The question was which of 8 crystals that contain tantalum comes to a density of states near the Fermi level of 1.04 states/eV per atom, within 0.04 states/eV per atom. I calculated the density of states near the Fermi level one candidate at a time with r2SCAN+SOC in the unnamed plane-wave code. The following table gives the mean nearest-neighbour distance of all the candidates, as found in earlier calculations.

<table>
<tr><th>candidate</th><th>mean nearest-neighbour distance (Å)</th></tr>
<tr><td>TaNbN2 (Pmm2)</td><td>2.217</td></tr>
<tr><td>TiTa2Ru3 (P4/mmm)</td><td>2.694</td></tr>
<tr><td>TaRu3 (Cu3Au type)</td><td>2.738</td></tr>
<tr><td>TaSiP (P4/nmm)</td><td>2.550</td></tr>
<tr><td>Ti3TaC4 (P-43m)</td><td>2.053</td></tr>
<tr><td>Zr2Ta2CN (P3m1)</td><td>2.221</td></tr>
<tr><td>TaWCN (Pmm2)</td><td>2.210</td></tr>
<tr><td>TiTaMo2 (Heusler)</td><td>2.760</td></tr>
</table>

Since earlier results for crystals that contain tantalum show that a larger mean nearest-neighbour distance mostly comes with a higher density of states near the Fermi level, I let this guide the choice. To begin with I took TiTa2Ru3, which gave 0.86 states/eV per atom. That is too low, so next I took a crystal with a larger mean nearest-neighbour distance: TiTaMo2, whose mean nearest-neighbour distance is 2.760 Å. It gave 1.18 states/eV per atom. A straight line through the last two results puts the target at a mean nearest-neighbour distance of about 2.731 Å. Of the crystals left, TaRu3 comes nearest, at 2.738 Å, and it gave 1.05 states/eV per atom. This is therefore the crystal the search was meant to find, reached after three runs.